Biaxial strain in the (0001) plane needed to reach a target mean nearest-neighbour distance for WS2 (P6_3/mmc)

Goal: find the biaxial strain in the (0001) plane at which WS2 (P6_3/mmc) has a mean nearest-neighbour distance of 2.373 Å within 0.001 Å, using LDA calculations in GPAW 26.7.0. Sampling is restricted to -3, -2, -1 and 0 %, with nothing in between.

The search begins at 0 %, with a result of 2.385 Å. So far the result is too high. Because stretching a crystal usually moves its atoms apart, the search turns to -2 %. The run there gives 2.373 Å. This falls within the tolerance, so the search for 2.373 Å ends with two runs.